For AlAs (wurtzite), the density depends on the biaxial strain in the (0001) plane. The aim is to find the setting that gives 3.683 g/cm³ within a tolerance of 0.020 g/cm³, and PBE+D2 calculations in Quantum ESPRESSO are used for this. Only a limited set of settings is available for the calculations, namely -3, -1.5, 0, +1.5 and +3 %.

A first run is made at 0 %, and a value of 3.759 g/cm³ is obtained. It is known that stretching a crystal usually lowers its density. With the current value too high, the setting is therefore moved to +1.5 %, and 3.676 g/cm³ is obtained.

The result agrees with the target within the tolerance, so the search is stopped after two runs. By interpolation between the runs, a value of exactly 3.683 g/cm³ is estimated at approximately +1.37 %.